### Selection of a crystal by bulk modulus from crystals that contain cadmium

To find which of 8 crystals that contain cadmium reaches a bulk modulus of 75 GPa to within 3 GPa, candidates were calculated in turn using r2SCAN+rVV10 as implemented in the unnamed code.

The candidates and their volume per atom, as known from earlier calculations, are set out below.

```
candidate  structure  volume per atom (Å³)
CdPbI4          R-3m                  38.9
Cd2TeSe         P3m1                  31.4
CdI2       CdI2 type                  35.9
CdPbS2        P4/mmm                  23.2
Cr2CdS4       spinel                  19.2
La2MnCdO6        R-3                  12.8
Cd4N           Pm-3m                  19.3
MgCdH4O4        C2/m                   8.8
```

In earlier results for crystals that contain cadmium, the bulk modulus mostly falls as the volume per atom rises, and this relation guided which candidate came next. A calculation for CdPbS2, the first candidate, yields 68 GPa. The value being too low, the search turns to Cd4N, which has a smaller volume per atom (19.3 Å³). Its calculated value is 77 GPa. This crystal is therefore the one that was sought, and the search ended there.